Calculations with revPBE in GPAW, one candidate at a time, are used to find which of 10 crystals that contain indium has a band gap of 3.0 eV, within 0.1 eV. The atomic positions and cell shapes come from an earlier relaxation with PBEsol.

For each candidate, the mean atomic mass is known in advance. It is listed here.

```
candidate	structure	mean atomic mass (u)
Al4In8SbAsP10	Cm	63.87
MgGa3InCdO8	R3m	42.05
In3SbAs2	P3m1	102.68
Al4InN5	R-3m	29.28
GaIn3Sb4	P-43m	112.65
LaGa4In2	Cmm2	92.49
Al3Ga4InSb8	P1	90.55
AlGaIn2S6	Cm	51.87
LuGa2InO6	P-3m1	52.52
In4BiSb2P	Pmm2	117.84
```

Among crystals that contain indium, a higher mean atomic mass mostly goes with a smaller band gap, according to earlier results. This helps us choose the next candidate. For the first candidate, GaIn3Sb4, we obtain a band gap of 0.0 eV. Too low. We therefore choose Al4InN5, whose mean atomic mass is lower (29.28 u), and find 3.0 eV. That matches the target of 3.0 eV, and the search is complete.